**Finding the pressure that gives Sr2TaBiO6 (Pmm2) a target band gap**

At which pressure does the band gap of Sr2TaBiO6 (Pmm2) reach 1.65 eV, within 0.02 eV? Calculations with PBEsol in Quantum ESPRESSO answer this. Only the settings 0, 2, 4, 6 and 8 GPa are available for the runs, so the answer has to be one of these.

We start at 0 GPa. The result is 1.75 eV. Next comes 2 GPa, which gives 1.71 eV. It is chosen because the first run, made at the extreme setting, gave a value that was too high, so only settings on the opposite side are left to try.

The result improved without reaching the target. Continuing in the same direction to 4 GPa yields 1.64 eV. This is within the tolerance of the target, so the search ends here.